At which pressure does the lattice parameter a of La2MnNiS6 (Fm-3m) reach 9.040 Å, to within 0.010 Å? Calculations with PET-OMat-S in UPET 0.3.1 can answer that. The calculations can only be run at a fixed set of settings: 0, 2.5, 5 and 7.5 GPa.

The first run, at 0 GPa, gives 9.191 Å.

It is well established that pressure usually shortens the lattice parameters. Given that the current value is too high, 2.5 GPa is the natural next choice, and it yields 9.113 Å.

A straight line through the last two runs reaches the target at about 4.8 GPa. The nearest available setting is 5 GPa, which gives 9.038 Å.

This lands close enough to the target of 9.040 Å, and the search stops there.